The task is to find the pressure at which ZrB2 (P6/mmm) has a lattice parameter c of 3.532 Å, within 0.003 Å. I use PET-MAD-S 1.6 in UPET 0.3.1 for the calculations. For this exercise, runs are possible at 0, 2.5, 5 and 10 GPa only.

I begin with 10 GPa, which yields 3.510 Å. With the value too low, I look at what we know: pressure usually shortens the lattice parameters. This points me to 5 GPa, and that run gives 3.534 Å. This is close enough. The answer is 5 GPa, with 3.534 Å.